To find which of 14 crystals of space group I-42d has a Young's modulus of 108.9 GPa within 3.0 GPa, candidates are calculated one at a time with PET-OMAD-S in UPET 0.3.1. The table below lists the mean nearest-neighbour distance of every candidate, taken from earlier calculations.

| candidate | mean nearest-neighbour distance (Å) |
|---|---|
| AlCuSe2 | 2.3962 |
| CdSnSb2 | 2.8043 |
| CsInS2 | 2.7074 |
| ZnGeSb2 | 2.6219 |
| ZnSnSb2 | 2.6722 |
| LiBS2 | 2.0488 |
| GaAlSb2 | 2.6510 |
| NaGaS2 | 2.4012 |
| ScInN2 | 2.1080 |
| ZnGeAs2 | 2.4413 |
| BeSnSb2 | 2.5318 |
| TiAlN2 | 1.9244 |
| MgGeP2 | 2.3812 |
| InCuTe2 | 2.6248 |

Earlier results for crystals of space group I-42d show that those with a larger mean nearest-neighbour distance mostly have a lower Young's modulus. This guides the choice of the next candidate.

The search starts with NaGaS2, whose Young's modulus comes out as 36.8 GPa.

Too low, so TiAlN2 is tried next, with a smaller mean nearest-neighbour distance of 1.9244 Å. Its result is 204.4 GPa.

A linear estimate places the target at a mean nearest-neighbour distance of about 2.1961 Å. The nearest candidate still available is ScInN2, with 2.1080 Å, and its result is 115.9 GPa.

That is too high, so a crystal with a larger mean nearest-neighbour distance comes next: MgGeP2, whose mean nearest-neighbour distance is 2.3812 Å. It gives 78.3 GPa.

The search ended without a match. Judging by the results so far and the rule that guided the search, the wanted crystal should have a mean nearest-neighbour distance between 2.1080 Å and 2.3812 Å, but none of the untried candidates falls in that range. The closest result was that of ScInN2, at 115.9 GPa.